### Finding the right band gap among films that contain yttrium

Task: among 11 films that contain yttrium, find one with a band gap of 1.249 eV to within 0.100 eV. Candidates are calculated one after another with PBEsol in VASP 6.6.1.

The table below gives the mean nearest-neighbour distance of each candidate, taken from earlier calculations.

```
candidate        crystal structure                     film  mean nearest-neighbour distance (Å)
YTiGe(100)                  P4/nmm                    4.0 Å                               2.6841
Y2ScGaN4(11-20)                  –   8 Å, Ga at the surface                               2.0286
Y3ScO6(0001)                     –  10 Å, Sc at the surface                               2.1076
YSn3(111)               Cu3Au type                   13.4 Å                               3.1381
YAg(110)                 CsCl type                    7.6 Å                               3.0251
Ca2Y(001)                        –   8 Å, Ca at the surface                               3.5152
YSb(001)                 rock salt                   12.2 Å                               3.0210
YAl2N3(110)                 Cmc2_1                   15.0 Å                               1.9285
Y2ScAlN4(11-20)                R3m                    6.5 Å                               2.0591
YNbO4(010)                    C2/c                   10.9 Å                               1.9265
YSc2InN4(100)               I4/mmm                    4.6 Å                               2.1805
```

The choice is guided by earlier results for films that contain yttrium, where a larger mean nearest-neighbour distance mostly came with a smaller band gap. We started with YAl2N3(110). Its band gap comes out at 2.169 eV. Since the value exceeds the target, the next candidate is YSc2InN4(100), whose mean nearest-neighbour distance is larger at 2.1805 Å. Its result is 1.193 eV. That settles it: this is the crystal we were looking for.